Objective: the biaxial strain in the (110) plane at which Sr2HfRuO6 (P4/mmm) has a density of 6.91 g/cm³, to within 0.03 g/cm³. Method: PBE as implemented in VASP. Calculations are available only at the following settings: -3, -1.5, 0, +1.5 and +3 %.

Starting at +1.5 %, the calculation returns 6.73 g/cm³. The result so far is too low. Given that stretching a crystal usually lowers its density, -1.5 % is chosen next and yields 7.05 g/cm³. A straight line through the last two runs reaches the target at about -0.2 %. The nearest available setting, 0 %, gives 6.89 g/cm³. This lies within the tolerance, and the search ends.